Among 10 crystals of three elements, one is sought whose maximum zone-centre phonon frequency without LO shift equals 352.17 cm⁻¹ within 30.00 cm⁻¹. The candidates are calculated one after the other with PET-MAD-S 1.6 in UPET.

The volume per atom of each candidate is known from earlier calculations and is listed below.

| candidate | structure | volume per atom (Å³) |
|---|---|---|
| NbVSi2 | Immm | 14.407 |
| Mg2IBr3 | P-6m2 | 32.981 |
| GeSnC4 | P3m1 | 11.416 |
| B3PN2 | Imm2 | 7.719 |
| V2Se8I | I422 | 26.934 |
| VWN | Cm | 11.218 |
| Si5PbN8 | I-4 | 10.674 |
| P3Se2S | P-3m1 | 18.006 |
| V2SeS | C2/m | 14.518 |
| SrHfAs6 | Cm | 22.622 |

The choice is guided by earlier results for crystals of three elements: where the volume per atom is larger, the maximum zone-centre phonon frequency without LO shift mostly takes a smaller value.

The first crystal calculated is B3PN2, with a result of 1042.75 cm⁻¹.

The value is too high. Taking V2Se8I next, whose volume per atom is 26.934 Å³ and thus larger, gives 346.75 cm⁻¹.

As this agrees with the target value of 352.17 cm⁻¹ within the tolerance, this crystal is the one sought.